We look for a degree of spin polarisation near the Fermi level of 100.29 %, within 2.00 %, among 13 crystals that contain iron. The candidates are calculated one after the other with PBE, run in SIESTA 5.4.2. The mean nearest-neighbour distance of each candidate has been calculated before. These results are collected below.

```
candidate           mean nearest-neighbour distance (Å)
MgFeF4 (Cmmm)                                     2.037
Fe3Co2Pt (P4/mmm)                                 2.498
LaGa2FePt (I-4m2)                                 2.682
Cd2FeAgTe4 (Cm)                                   2.719
FePd (NiAs type)                                  2.680
MnFe2 (Fmmm)                                      2.440
Fe2Co3Ni3 (P-4m2)                                 2.484
FeCoNi (I4mm)                                     2.484
Fe3Co2Pt (P-3m1)                                  2.476
FeCu2H6 (Fm-3m)                                   1.697
LaFe3Sn2 (P6/mmm)                                 2.781
FeCoNi5Pd (P4/mmm)                                2.499
Fe3CoPt4 (C2/m)                                   2.677
```

In earlier results for crystals that contain iron, crystals with a larger mean nearest-neighbour distance mostly show a lower degree of spin polarisation near the Fermi level. The choice of candidate follows this trend. We begin with Fe3Co2Pt (P-3m1). Its degree of spin polarisation near the Fermi level comes out as 72.85 %. The result falls short of the target. So we look for a smaller mean nearest-neighbour distance and take MgFeF4, with 2.037 Å. Its result is 100.00 %. We are now within the tolerance, so this is the crystal the search was meant to find.